This section describes a search for the thickness of a hydrogen-capped film with (111) faces that brings the ionisation energy of Ge (diamond) to 4.32 eV, with a tolerance of 0.01 eV. All runs use PBEsol in VASP 6.6.1. The available settings are limited to 9.9, 13.1, 16.4 and 19.7 Å, and no runs are possible at other values.

The search is started at 9.9 Å, where 4.47 eV is found. Because the first run was placed at the end of the available range and its value was too high, the search is restricted to the settings on one side. The next run uses 16.4 Å, and 4.35 eV is obtained. To continue the change that moved the value toward the target, the next run is placed at 19.7 Å. The result is 4.32 eV. With this result inside the tolerance, the search is complete after three runs.

For reference, all runs are tabulated below in order of execution.

```
thickness (Å)  ionisation energy (eV)
9.9                              4.47
16.4                             4.35
19.7                             4.32
```